# Exercise: tuning the band gap of GaPO4 (P3_121) through the share of P replaced by As

Exercise: find the share of P replaced by As for which the band gap of GaPO4 (P3_121) equals 5.307 eV to within 0.060 eV. We use SCAN, as implemented in GPAW. All crystal structures had been optimized with r2SCAN before the calculations. Only the settings 0, 33.3, 66.7 and 100 % are available for the calculations.

At 33.3 %, the calculation gives 4.603 eV.

The result is below the target. To learn which way the value moves, we run at 0 %. This gives 5.346 eV. That is close enough to 5.307 eV. No further run is needed.